In this exercise we ask at which biaxial strain in the (010) plane the mean nearest-neighbour distance of VW2CN2 (Cm) reaches 2.10 Å, within 0.01 Å. We answer it with PBEsol calculations in VASP 6.6.1. Only the settings -3, -1.5, 0, +1.5 and +3 % are open to us, so we work with these.

Our first try is at +1.5 %, and it comes out at 2.14 Å. So far the result is too high. Here it helps that stretching a crystal usually moves its atoms apart. Following that, we move to 0 %, which gives 2.12 Å. A linear estimate from the last two runs puts the target at roughly −1.5 %. The nearest setting we can use is −1.5 %, which gives 2.10 Å. This meets the target of 2.10 Å within the tolerance, which took three runs in all.